Finding the thickness of a film with (10-10) faces at which AlN (P6_3/mmc) reaches a target ionisation energy

To find the thickness of a film with (10-10) faces that brings the ionisation energy of AlN (P6_3/mmc) to 4.606 eV (tolerance 0.020 eV), we ran a series of PBE calculations in VASP 6.6.1. Within this study, runs can be made at 5.7, 8.6, 11.5 and 14.3 Å and at no other setting.

A first calculation at 11.5 Å results in 4.671 eV. A second run at 5.7 Å, made because the first value was too high and the direction not yet known, yields 5.056 eV. Because the previous step led away from the target, we tried 14.3 Å instead, which yields 4.613 eV. No further settings were tried, as this value falls within the tolerance. The search thus required three runs.